**Finding the share of In replaced by Al that gives ScIn3O6 (R3) a chosen band gap**

The band gap of ScIn3O6 (R3) is to be brought to 2.430 eV, within 0.200 eV, by a suitable choice of share of In replaced by Al. The calculations use PBEsol in SIESTA 5.4.2. Only the settings 0, 33.3, 66.7 and 100 % are available for runs.

The search starts at 100 %, with a result of 5.139 eV. The search began at the edge of the available settings, where the result came out too high. This leaves one direction open, and the run with 66.7 % gives 3.240 eV.

The last step went the right way but not far enough, so the next run is at 33.3 %, further on. It gives 2.510 eV. This is within the tolerance of the target, so the search ends after three runs.

The runs described so far are gathered below, listed in the order in which they were performed.

```
share replaced (%),band gap (eV)
100,5.139
66.7,3.240
33.3,2.510
```